Matching a desired surface energy across films that contain copper

Which of 11 films that contain copper has a surface energy of 1.2 J/m², within 0.1 J/m²? The surface energy is determined for one candidate at a time with LAMMPS 22 Jul 2025 using EAM.

Previous calculations have established the mean nearest-neighbour distance for each candidate, and the table that follows gathers these results.

```
candidate     crystal structure    film  mean nearest-neighbour distance (Å)
CuAg(001)                  C2/m  17.2 Å                                 2.63
CoCu2Ag(110)             P4/mmm   3.8 Å                                 2.51
FeCu4(10-11)               R-3m   6.6 Å                                 2.45
AlCu(001)                  Pmmn  10.3 Å                                 2.51
Co2NiCu(100)             I4/mmm   6.9 Å                                 2.49
NiCu4(10-11)               R-3m   4.3 Å                                 2.45
Cu2AgPt(110)               Pmm2   6.6 Å                                 2.56
Al5Cu(001)                 P2/m  13.3 Å                                 2.64
Al3Cu(10-10)              P-3m1   9.7 Å                                 2.56
Zr2CuPt(110)             P4/mmm   7.0 Å                                 2.79
NiCu(110)                P4/mmm  14.2 Å                                 2.50
```

The choice of candidates was guided by earlier results for films that contain copper, in which a larger mean nearest-neighbour distance is mostly accompanied by a lower surface energy.

Calculated first, Al5Cu(001) has a surface energy of 0.9 J/m². As the result falls short of the target, the search turns to a crystal with a smaller mean nearest-neighbour distance, namely Cu2AgPt(110) (2.56 Å), and obtains 1.6 J/m². On a linear estimate from the two latest results, the target corresponds to a mean nearest-neighbour distance of roughly 2.61 Å, so CuAg(001) (2.63 Å), the closest of those left, is calculated next and yields 1.2 J/m². CuAg(001) meets the target with 1.2 J/m², after three runs.